Among 8 crystals of three elements, one is sought whose volume per atom equals 28.19 Å³ within 0.60 Å³. Each candidate is calculated in turn with PBE+D3(BJ) in Quantum ESPRESSO 7.5. The following table gives the known mean atomic mass of every candidate.

| candidate | mean atomic mass (u) |
|---|---|
| B4PN3 (P-6m2) | 14.53 |
| AlPN2 (P-6m2) | 21.49 |
| HgPbO2 (Pmma) | 109.95 |
| GaSbTe3 (R3m) | 114.86 |
| Zn5Se3S2 (I-4m2) | 62.79 |
| In2AsP (R3m) | 83.88 |
| Ga3InSe4 (P3m1) | 79.98 |
| GeSnS4 (P2/m) | 53.26 |

Among crystals of three elements, a higher mean atomic mass has mostly gone with a larger volume per atom in earlier results, and the search makes use of this.

1. The first candidate is B4PN3, whose volume per atom comes out as 10.71 Å³.
2. The value falls short of the target. The next choice is HgPbO2, which has a higher mean atomic mass of 109.95 u, and the calculation gives 16.22 Å³.
3. This is too low, so the next candidate should have a higher mean atomic mass: GaSbTe3, with 114.86 u. It gives 28.42 Å³.

Since this result is within the tolerance of the target value, the search among the candidates is complete.